Problem: from 11 crystals with the half-Heusler structure that contain silicon, find a crystal with an elastic constant C11 of 156 GPa (tolerance 7 GPa). The elastic constant C11 is computed with PET-OMat-S in UPET 0.3.1 for one candidate at a time. The formation energy of each candidate is known from earlier calculations and is listed below.

```
candidate  formation energy (eV/atom)
VIrSi                          -0.603
NbNiSi                         -0.383
CoMoSi                         -0.204
PtWSi                           0.275
PtSiC                           0.914
TiNiSi                         -0.750
CoPdSi                         -0.405
CoRuSi                         -0.015
HfNiSi                         -0.807
GaAgSi                          0.183
WMoSi                           0.544
```

For crystals with the half-Heusler structure that contain silicon, earlier results suggest that a higher formation energy usually comes with a lower elastic constant C11, so the choice follows that trend. For VIrSi, chosen first, the result is 244 GPa. This is too high, so a crystal with a higher formation energy is taken next: CoRuSi, with -0.015 eV/atom. It gives 205 GPa. A straight line through the last two results puts the target at a formation energy of about 0.724 eV/atom. Of the remaining candidates, WMoSi comes nearest (0.544 eV/atom) and gives 162 GPa. With a result this close to 156 GPa, this crystal is the one looked for, and the search is complete.